## Searching over the strain along [100] under uniaxial stress for a target density of states near the Fermi level in TiAg (P4/nmm)

We look for the strain along [100] under uniaxial stress that brings the density of states near the Fermi level of TiAg (P4/nmm) to 0.432 states/eV per atom, with a tolerance of 0.004 states/eV per atom, using LDA calculations in SIESTA. The set of available settings is limited to -1.5, -0.75, 0, +0.75 and +1.5 %.

Starting at 0 %, we obtain 0.442 states/eV per atom. The result is above the target. To find which way to go, we make a second run at -0.75 %, which gives 0.469 states/eV per atom. This was the wrong direction. A run at +1.5 %, on the other side, yields 0.414 states/eV per atom. From a straight line through the two most recent points, the target lies near +0.76 %. At +0.75 %, the nearest available setting, the result is 0.424 states/eV per atom. Neither 0 % nor +0.75 % gives a result within the tolerance, even though the target of 0.432 states/eV per atom lies between them and they are adjacent settings. The closest result is that of +0.75 %, namely 0.424 states/eV per atom, and a linear estimate places the target at about +0.42 %.

For reference, all of the runs are collected in the following table in the order they were made.

| strain (%) | DOS within 0.2 eV of the Fermi level (states/eV per atom) |
|---|---|
| 0 | 0.442 |
| -0.75 | 0.469 |
| 1.5 | 0.414 |
| 0.75 | 0.424 |